Band gap of crystals of space group P2_1/c: selection of a candidate

Which of 12 crystals of space group P2_1/c has a band gap of 5.267 eV, within 0.200 eV? Candidates are calculated one at a time with PBE in GPAW. All structures used here had previously been relaxed with PBEsol.

Each candidate is listed below with its known mean atomic mass.

| candidate | mean atomic mass (u) |
|---|---|
| CoSb2 | 101 |
| AgP2 | 57 |
| Ni2P2O7 | 26 |
| NbAlO4 | 31 |
| FeSbS | 70 |
| PtI2 | 150 |
| AgSb2 | 117 |
| CaLa2TiO6 | 46 |
| KHSO4 | 19 |
| SrSc2ZrO6 | 36 |
| La2MgTiO6 | 45 |
| SiP2O7 | 20 |

Among crystals of space group P2_1/c, a higher mean atomic mass has mostly gone together with a smaller band gap in earlier results, and the choice was made accordingly. The first candidate is La2MgTiO6, with a band gap of 3.301 eV. Too low a value calls for a lower mean atomic mass. The next candidate, KHSO4 with 19 u, gives 5.747 eV. From the last two results, a linear estimate gives roughly 24 u for the mean atomic mass. The candidate left that comes nearest is Ni2P2O7 (26 u). It gives 1.180 eV. The value is below the target, and SiP2O7, with a lower mean atomic mass of 20 u, is tried next. It gives 5.326 eV. The result matches the target of 5.267 eV, so this is the crystal sought. The search took four runs.